**Search over strain along [010] under uniaxial stress for a target uniaxial stress of TaCoRhRu (Pmmm)**

The aim was to find the strain along [010] under uniaxial stress that brings the uniaxial stress of TaCoRhRu (Pmmm) to −3.27 GPa, within 0.80 GPa. I calculated it with PBEsol in GPAW 26.7.0. Only the settings -3, -1.5, +1.5 and +3 % are open to calculation here.

I started at +3 %, which gives 7.52 GPa.

So far the value is too high. Since more stretching needs more tensile stress, I moved to −1.5 %, which gives −3.79 GPa. This meets the target: at −1.5 % the result is −3.79 GPa, after two runs in all.